We determine the biaxial strain in the (001) plane at which the mean nearest-neighbour distance of Al4As3P (Pmm2) reaches 2.446 Å within 0.001 Å, using PET-MAD-S 1.6 calculations in UPET. Calculations are available only at the following settings: 0, +1, +2 and +3 %.

The search starts at +1 %, giving 2.429 Å.

The result so far is too low. Given that stretching a crystal usually moves its atoms apart, +2 % is chosen next and yields 2.438 Å.

Taking the last two results as linear gives about +2.9 % for the target. The nearest available setting is +3 %, with 2.446 Å.

This meets the target of 2.446 Å within tolerance, and the search stops.

The following table gives each run described above, in the order in which it was made.

| strain (%) | mean nearest-neighbour distance (Å) |
|---|---|
| 1 | 2.429 |
| 2 | 2.438 |
| 3 | 2.446 |